### Locating the thickness of a film with (11-20) faces at which MgCdTe2 (P3m1) reaches the wanted band gap

Goal: find the thickness of a film with (11-20) faces at which the band gap of MgCdTe2 (P3m1) reaches 2.61 eV, within 0.03 eV. We run PBEsol calculations in GPAW. We can run the calculations only at 4.6, 6.9, 9.1 and 11.4 Å.

We start at 9.1 Å and get 2.06 eV. That is too low, and one run does not show which way to go. A second run at 6.9 Å gives 2.18 eV.

Right direction, too short a step. The next run at 4.6 Å gives 2.61 eV. The value is close enough to 2.61 eV, so the search closes after three runs.